The aim is to find the biaxial strain in the (001) plane that brings the minimum direct gap of MgCdSn2O6 (Pmn2_1) to 1.39 eV, within 0.01 eV. This is done by a sequence of calculations with PBEsol in VASP. The settings open to calculation are restricted to -1.5, -0.75, 0, +0.75 and +1.5 %.

A value of 1.58 eV results from the first run, at 0 %.

This exceeds the target, but one run alone does not reveal how the value responds to the setting. A second run at +0.75 % gives 1.48 eV.

A straight line through the last two runs reaches the target at about +1.43 %. The nearest available setting is +1.5 %, which gives 1.39 eV.

With this result the target of 1.39 eV is reached within the tolerance, and the search is ended.